At which strain along [100] under uniaxial stress does the transverse strain of TaNbBi2O8 (Pm) reach −0.29 %, within 0.03 %? We answer this with PBEsol calculations in VASP. Runs can be carried out at -3, -1.5, +1.5 and +3 % but not in between or beyond these settings.

A first calculation at −1.5 % yields 0.16 %. It is well established that a crystal that is stretched in one direction usually shrinks across it. With the current value too high, the sensible next choice is +3 %, and it yields −0.27 %. This run meets the target. At +3 % we obtain −0.27 %, and the search ends after two runs.